**Biaxial strain in the (001) plane as a route to a target strain normal to the plane in Cd2SeSO8 (Amm2)**

Calculations with PBE+D3(BJ) in CP2K 2026.2 are used to find the biaxial strain in the (001) plane at which Cd2SeSO8 (Amm2) has a strain normal to the plane of -0.82 %. A deviation of up to 0.20 % is accepted. A run can be set up at -1.6, -0.8, +0.8 and +1.6 %, but not at any other setting.

The first run, at -1.6 %, gives 1.88 %. The current result is too high, and a crystal that is stretched in a plane usually gets thinner across it. The search therefore continues with -0.8 %, which gives 0.93 %. A linear estimate from the last two runs points to about +0.67 %. The closest setting on offer is +0.8 %. It gives -0.87 %. That meets the target within the tolerance, so the search finishes with three runs.